Find the pressure for which the band gap of Ta2O5 (I4/mmm) equals 1.643 eV, within 0.005 eV. The calculations use PBEsol and run in GPAW 26.7.0. The runs can be done at 0, 2, 4 and 6 GPa. No other settings are possible.

First, a run at 6 GPa. This gives 1.684 eV. Step 2. The value from the first run is too high. That run used an end setting, so all remaining settings lie on one side of it. We take 4 GPa next. The result is 1.646 eV. This meets the target of 1.643 eV within the tolerance. The search took two runs.